## Progress on screening crystals that contain aluminium by Debye temperature

We have 9 crystals that contain aluminium and want one whose Debye temperature is 455.48 K, give or take 10.00 K. The Debye temperature is calculated with MACE-MPA-0 in MACE 0.3.16, one candidate at a time. Here is the mean atomic mass of each candidate, which we already know:

```
candidate	mean atomic mass (u)
Sc3Al2GaN6 (Cm)	28.5
AlGaInSb2As (C222)	88.3
AlRe3 (R-3m)	146.4
Y4AlN5 (R-3m)	45.3
AlIn2SbAs2 (P3m1)	88.0
Ba10Al10InPb (Pmm2)	89.3
Mn3Al2Re (Amm2)	67.5
AlGa2N3 (P-3m1)	34.7
Al3BP3N (Amm2)	24.8
```

Earlier results for crystals that contain aluminium show that those with a higher mean atomic mass mostly have a lower Debye temperature. We use this to guide the choice.

The search opens with Sc3Al2GaN6. Its Debye temperature is 546.10 K. Too high. Going to a higher mean atomic mass, we tried Y4AlN5 (45.3 u) and got 546.98 K. For Y4AlN5 the result moved away from the target, which shows that the mean atomic mass alone does not settle it. The search continues. To bring the value down to the target, we chose a crystal with a higher mean atomic mass, namely Mn3Al2Re at 67.5 u. The result is 459.91 K. With that, we have found the crystal we wanted, and no further candidates need checking.